We sought the strain along [100] under uniaxial stress at which the minimum direct gap of W2Mo2Te5S3 (Pm) reaches 1.314 eV within 0.005 eV, using HSE06@PBE calculations in GPAW 26.7.0. Prior to these calculations, the geometries were relaxed with r2SCAN+D3(BJ). Calculations are available only at the following settings: -1.5, -0.75, 0, +0.75 and +1.5 %.

An initial calculation at 0 % yields 1.338 eV. This is too high, and since the direction of change is not yet known, a second run was made at +1.5 %. It gives 1.288 eV. From a linear estimate based on the last two runs, the target should be reached near +0.72 %. The run at +0.75 %, the nearest available setting, gives 1.312 eV. With the target of 1.314 eV reproduced within the tolerance, the search is complete.